Which of 8 crystals of space group P-6m2 reaches a Debye temperature of 242 K? A deviation of up to 10 K is accepted. The candidates are calculated one after the other, using PET-OMAD-S in UPET. Known values of the volume per atom from earlier calculations are listed for all candidates.

| candidate | volume per atom (Å³) |
|---|---|
| TiWN2 | 9.749 |
| Zr5MoN6 | 11.359 |
| BaAlGa | 28.865 |
| TiNbAlC | 13.919 |
| Hf2Ta2CN3 | 11.221 |
| Mg2AlGaAu4 | 17.700 |
| Al3InAg4 | 17.045 |
| NbW2CN2 | 10.350 |

The choice of candidates relies on earlier results for crystals of space group P-6m2. There, the Debye temperature mostly falls as the volume per atom rises. Those with a larger volume per atom mostly have a lower Debye temperature. First, Hf2Ta2CN3 is tried. Its Debye temperature is 486 K. Since the value is too high, Mg2AlGaAu4 follows. Its volume per atom of 17.700 Å³ is larger. The calculation gives 243 K. Its value meets the target of 242 K within the tolerance. The search stops with this crystal.